There are 14 crystals that contain scandium to choose from. We want one whose maximum zone-centre phonon frequency without LO shift is 840 cm⁻¹, to within 20 cm⁻¹. The maximum zone-centre phonon frequency without LO shift is calculated for each candidate in turn, with the unnamed code at the r2SCAN+D3(BJ) level.

The table below shows the mean nearest-neighbour distance for each candidate. These values come from earlier calculations.

\begin{tabular}{lrr}
\hline
candidate & structure & mean nearest-neighbour distance (Å) \\
\hline
LiScO2 & R-3m & 1.85 \\
Sc2Zr2O7 & Fd-3m & 2.10 \\
ScTaO4 & P-4m2 & 2.01 \\
MgSc2Se4 & R-3m & 2.54 \\
YSc2AlN4 & I4/mmm & 2.14 \\
Sc2GaInO6 & R3 & 2.02 \\
Y3Sc4InN8 & Pmmm & 2.32 \\
ScBiS2O & P4/nmm & 2.41 \\
ScInN2 & R-3m & 2.26 \\
CuScO2 & R-3m & 1.89 \\
Y3Sc4GaN8 & Pmmm & 2.26 \\
Sc2VN3 & P-3m1 & 2.15 \\
YScInN3 & P3m1 & 2.31 \\
ScGaAu2Se4 & P-3m1 & 2.45 \\
\hline
\end{tabular}

Earlier results for crystals that contain scandium show a trend. Those with a larger mean nearest-neighbour distance mostly have a lower maximum zone-centre phonon frequency without LO shift. We use this to guide the choice. The first candidate is Y3Sc4InN8. Its maximum zone-centre phonon frequency without LO shift comes out as 677 cm⁻¹. The result is below the target. The next candidate should have a smaller mean nearest-neighbour distance. We take Sc2Zr2O7, whose mean nearest-neighbour distance is 2.10 Å, and get 809 cm⁻¹. A linear estimate from the last two points suggests a mean nearest-neighbour distance near 2.05 Å. The closest remaining crystal is Sc2GaInO6, at 2.02 Å. The result is 657 cm⁻¹. The result for Sc2GaInO6 moved away from the target, against the rule of thumb. So the mean nearest-neighbour distance is not all that matters. Since the value is too low, we look for a smaller mean nearest-neighbour distance. LiScO2 has 1.85 Å. It gives 832 cm⁻¹. The result is close enough to the target. So this crystal is the one we wanted.